## Adjusting the biaxial strain in the (001) plane to set the density of GaInAsP (Pmm2)

For GaInAsP (Pmm2), the goal is a density of 4.90 g/cm³ within 0.01 g/cm³, and PBE calculations in VASP 6.6.1 are used to find the biaxial strain in the (001) plane that achieves it. Only the settings -1.5, -0.75, 0, +0.75 and +1.5 % were available for the calculations, and any answer must be drawn from them.

The first run, at +0.75 %, gives 4.78 g/cm³.

The value so far was too low. Because stretching a crystal usually lowers its density, the next run used -0.75 %, which gave 4.86 g/cm³.

Drawing a straight line through the last two results places the target near -1.50 %. The run at -1.5 %, the nearest possible setting, gives 4.90 g/cm³.

The result falls within the tolerance, which ends the search after three runs.

Taken together, the runs form the sequence shown in the table below, from first to last.

| strain (%) | density (g/cm³) |
|---|---|
| 0.75 | 4.78 |
| -0.75 | 4.86 |
| -1.5 | 4.90 |